A search is made among 12 arsenic-doped crystals for a change in volume per atom of 6.5 %, within 0.2 %. One candidate at a time is calculated, with MACE-MPA-0+D3(BJ) in MACE.

The candidates and their distance to the site's neighbours, taken from earlier calculations:

```json
[
  {"candidate": "GaInTeSe", "crystal structure": "R3m", "defect": "As-doped, −2.4% biaxial strain in the (0001) plane, cell of 28 atoms", "mean distance to neighbours (Å)": 2.60},
  {"candidate": "Mo2TeSe2S", "crystal structure": "P3m1", "defect": "As-doped, cell of 36 atoms", "mean distance to neighbours (Å)": 2.56},
  {"candidate": "Sn4SeS7", "crystal structure": "Pm", "defect": "As-doped, cell of 24 atoms", "mean distance to neighbours (Å)": 2.69},
  {"candidate": "Ca3SnO", "crystal structure": "Pm-3m", "defect": "As-doped, cell of 40 atoms", "mean distance to neighbours (Å)": 3.40},
  {"candidate": "W4Se5S3", "crystal structure": "P3m1", "defect": "As-doped, cell of 36 atoms", "mean distance to neighbours (Å)": 2.54},
  {"candidate": "SrSi2", "crystal structure": "P4_132", "defect": "As-doped, cell of 24 atoms", "mean distance to neighbours (Å)": 2.51},
  {"candidate": "ZrHfSeS3", "crystal structure": "P3m1", "defect": "As-doped, cell of 36 atoms", "mean distance to neighbours (Å)": 2.68},
  {"candidate": "ZnO", "crystal structure": "zinc blende", "defect": "As-doped, cell of 32 atoms", "mean distance to neighbours (Å)": 2.31},
  {"candidate": "Hf2SeS3", "crystal structure": "P3m1", "defect": "As-doped, cell of 24 atoms", "mean distance to neighbours (Å)": 2.64},
  {"candidate": "WTeSe", "crystal structure": "P6_3mc", "defect": "As-doped, cell of 24 atoms", "mean distance to neighbours (Å)": 2.55},
  {"candidate": "Ga2InN3", "crystal structure": "R3", "defect": "As-doped, cell of 24 atoms", "mean distance to neighbours (Å)": 2.40},
  {"candidate": "SiGe", "crystal structure": "R-3m", "defect": "As-doped, cell of 28 atoms", "mean distance to neighbours (Å)": 2.46}
]
```

The choice was guided by earlier results for arsenic-doped crystals: where the distance to the site's neighbours is larger, the change in volume per atom is mostly smaller. First candidate: As-doped SrSi2. Result: 0.9 %. To bring the result up, As-doped Ga2InN3 is calculated next, with a smaller distance to the site's neighbours of 2.40 Å. It gives 6.5 %. This crystal is the one sought, and the search ends.